Question: at which strain along [1-100] under uniaxial stress does the volume per atom of IrRu5 (P-6m2) reach 14.002 Å³, within 0.009 Å³? Answered with MACE-MPA-0 calculations in MACE. The available settings are 0, +0.8, +1.6 and +2.4 %, and no runs can be made at other values.

The first run, at 0 %, gives 13.945 Å³.

The value so far is too low. Since stretching a crystal usually gives it more volume, the next setting is +0.8 %, which gives 14.003 Å³.

This is within the tolerance, so the search ends.

Interpolated, the setting for exactly 14.002 Å³ is about +0.786 %.